Target: an effective electron mass of 0.734 mₑ, within 0.030 mₑ, among 9 crystals of space group R3m. Each candidate is calculated separately with PBEsol in FLEUR. Before these calculations, the structures had been relaxed with r2SCAN. For each candidate, the minimum direct gap from earlier calculations is as follows.

```
candidate  minimum direct gap (eV)
ZrSiC2                       0.984
NaNbO3                       3.356
GePbTeS                      0.726
InAlSb2                      0.310
KNbO3                        3.174
Ga3In2P5                     0.742
GeSnTeS                      0.441
AlGaAsP                      1.178
AlGaSbAs                     0.349
```

Earlier results for crystals of space group R3m show that those with a larger minimum direct gap mostly have a larger effective electron mass as well. That guides which candidate to try.

Candidate 1 is ZrSiC2, with an effective electron mass of 0.498 mₑ. Too low. Going to a larger minimum direct gap, I picked KNbO3 (3.174 eV), which gives 0.749 mₑ. That is the one. Finished after two runs.